# CoCuAgSn (F-43m): finding the pressure that gives the wanted change in volume per atom

Aim: find the pressure at which CoCuAgSn (F-43m) has a change in volume per atom of −6.164 %, within 0.200 %. The runs use PBEsol in VASP 6.6.1. For reference, the available settings are 2.5, 5, 7.5 and 10 GPa, and no others.

The first run, at 7.5 GPa, gives −4.782 %. That is too high, and one run does not show which way to go, so a second run is made at 5 GPa. It gives −3.419 %.

A straight line through the last two runs reaches the target at about 10.0 GPa. The nearest setting available is 10 GPa, which gives −6.073 %. Inside the tolerance, so no further runs are needed. Three runs in all.